Search over biaxial strain in the (001) plane for a target band gap of Sc2ZnO4 (spinel)

The aim was to find the biaxial strain in the (001) plane at which the band gap of Sc2ZnO4 (spinel) reached 2.987 eV, within 0.008 eV. This was answered with PBEsol calculations in the unnamed code. The set of settings was fixed in advance at -2, -1, 0, +1 and +2 %, so runs could be made at these values only.

At 0 %, the first run gave 3.013 eV. Too high so far. One run alone could not show the direction, and a second was made at −1 %, with 3.019 eV. Since the last step went the wrong way, +1 %, on the opposite side, was tried next. It gave 2.972 eV. The search stopped here with no setting inside the tolerance. The target, 2.987 eV, lay between the results of the adjacent settings 0 % and +1 %, and neither was within the tolerance. Of the two, +1 % was closer, with 2.972 eV. A straight line between the results met the target at about +0.6 %.